Question: at which number of layers does the minimum direct gap of MoTe2 (P6_3/mmc) reach 1.159 eV, within 0.004 eV? We answer it with calculations using r2SCAN in GPAW. The crystal structures were relaxed beforehand with rev-vdW-DF2, a different method from the one used here. The available settings are 1, 2, 3 and 4 layers. There are no runs at any other setting.

The first calculation, at 1 layer, yields 1.206 eV. Too high at an extreme setting means the search can only move one way. The next run uses 2 layers and returns 1.159 eV. That meets the target of 1.159 eV within the tolerance, which ends the search.